We wish to know the share of Zn replaced by Cd at which the density of MgZn3O4 (Cmc2_1) comes to 5.15 g/cm³, give or take 0.05 g/cm³. Calculations with PBEsol, carried out in SIESTA 5.4.2, will settle the question. The calculations can be carried out only at the following settings: 0, 16.7, 66.7, 83.3 and 100 %.

We begin at 0 % and obtain 4.95 g/cm³. With the first run made at a limit of the range and its value too low, settings on only one side are left for consideration. 66.7 % is selected next. The result is 5.61 g/cm³. Drawing a straight line through the two most recent results, we expect the target near 20 %. We therefore run at 16.7 %, the closest setting to hand, and obtain 5.14 g/cm³. The value is now close enough to 5.15 g/cm³, and no further runs are needed.